The question here is which of 12 crystals that contain silicon has a minimum direct gap of 1.76 eV, within 0.20 eV. The minimum direct gap is calculated with G0W0@PBE in VASP 6.6.1, for one candidate at a time. All structures had first been relaxed with PBE, and the present calculations were carried out on these relaxed structures. The table below lists the mean atomic mass, already known, for each of the candidates.

```
candidate     structure  mean atomic mass (u)
ScGaSi2O7            C2                 25.71
TiSi5C6            P3m1                 21.70
SiGeN2O            P2_1                 28.95
Si3GeO8            C2/m                 23.74
SiGeN2O              Cc                 28.95
Si3Ge               R3m                 39.22
MgGa2SiO6         P-6m2                 28.78
Si3Ge2C5           P3m1                 28.96
SiO2             P6_322                 20.03
SiC7              P-43m                 14.02
CaSc2Si2           P4mm                 37.23
VCoSi      half-Heusler                 45.99
```

Earlier results for crystals that contain silicon show that those with a higher mean atomic mass mostly have a smaller minimum direct gap. This guides the choice among the candidates.

Taking SiGeN2O (Cc) as the first candidate, we obtain a minimum direct gap of 5.75 eV.

This is too high, so a crystal with a higher mean atomic mass comes next: Si3Ge, whose mean atomic mass is 39.22 u. It gives 1.67 eV.

This meets the target 1.76 eV within the tolerance, and the search among the crystals concludes after two runs.